Dependence of the density of TiNiSi (half-Heusler) on share of Ni replaced by Pt

This section finds, by PET-OMat-S calculations in UPET 0.3.1, the share of Ni replaced by Pt at which the density of TiNiSi (half-Heusler) comes within 0.200 g/cm³ of 6.051 g/cm³. Calculations are available only at 0, 25, 50, 75 and 100 %.

The first run, at 75 %, gives 7.980 g/cm³. The value exceeds the target. One run does not show which way to go, so the next is at 100 %, giving 8.787 g/cm³. By a linear estimate from the two latest runs, the target lies at about 15 %. The run is made at 25 %, the nearest possible setting, and gives 6.170 g/cm³. This satisfies the tolerance for the target value 6.051 g/cm³, and the search ends after three runs.

All runs described above are listed below in the order in which they were carried out.

| share replaced (%) | density (g/cm³) |
|---|---|
| 75 | 7.980 |
| 100 | 8.787 |
| 25 | 6.170 |